A search through crystals of space group Pa-3 for a wanted value of Debye temperature

We look for a crystal with a Debye temperature of 210.9 K, give or take 8.0 K, among 8 crystals of space group Pa-3. The calculations use r2SCAN+D3(BJ) in VASP 6.6.1 and are done for one candidate at a time. From earlier calculations we already know the volume per atom of every candidate. These values are collected in the following table.

```
candidate  volume per atom (Å³)
RuSe2                    17.495
AlP                      18.581
HfTe2                    29.297
AlSb                     26.594
TiTe2                    27.053
PtS2                     16.577
TiSe2                    20.607
TiS2                     17.720
```

We can be guided by a trend seen before in crystals of space group Pa-3: those with a larger volume per atom mostly have a lower Debye temperature.

1. Our first choice is AlSb, which gives 314.2 K.
2. The result is above the target. The next candidate should have a larger volume per atom, so we take HfTe2 (29.297 Å³) and obtain 213.0 K.

This crystal meets the requirement, and we stop here after two runs.